The work function of films with (110) faces: looking for a match

Which of 13 films with (110) faces has a work function of 3.22 eV, within 0.08 eV? We calculate the work function with r2SCAN in GPAW 26.7.0, one candidate at a time. Here are the values of mean nearest-neighbour distance for the candidates, known from earlier calculations.

| candidate | crystal structure | film | mean nearest-neighbour distance (Å) |
|---|---|---|---|
| BSb(110) | zinc blende | 5.5 Å | 2.239 |
| HfO2(110) | P4_2/mnm | 3.5 Å | 2.046 |
| Si2GeC(110) | I-42d | 7.0 Å | 1.983 |
| Li(110) | bcc | 12.1 Å | 2.949 |
| Ta(110) | bcc | 11.6 Å | 2.796 |
| GaFe(110) | CsCl type | 10.2 Å | 2.551 |
| Ti2Rh2BiAs(110) | – | 8 Å, Bi at the surface | 2.512 |
| NbAs2(110) | C2/m | 9.3 Å | 2.592 |
| NaBi(110) | P4/mmm | 14.4 Å | 3.274 |
| VWSi2Ge2(110) | P4/mmm | 9.1 Å | 2.540 |
| MgScGa(110) | half-Heusler | 6.8 Å | 2.750 |
| NbP(110) | I4_1md | 7.1 Å | 2.460 |
| TaVRu2(110) | P4/mmm | 4.1 Å | 2.535 |

Among films with (110) faces, a larger mean nearest-neighbour distance usually goes with a smaller work function, according to earlier results. This helps us decide which candidate to try next. We begin with Ti2Rh2BiAs(110), which gives 4.09 eV. The value lies above the target, so we turn to Li(110), whose mean nearest-neighbour distance of 2.949 Å is larger. It comes out at 3.25 eV. This is the crystal that meets the target, found after two runs.